Calculations with PBE in CP2K 2026.2 are used to find the biaxial strain in the (0001) plane at which TaNbV3Mn (R3m) attains an in-plane stress of -3.13 GPa, to within 0.60 GPa. Runs can be carried out at -2, -1, +1 and +2 %, and at no other setting.

The opening run is made at +1 % and gives 2.77 GPa.

Physical reasoning fixes the next step. The present value is too high, and more stretching needs more tensile stress, so the search continues with -1 %, giving -3.03 GPa.

This is within the tolerance, and the search ends after two runs.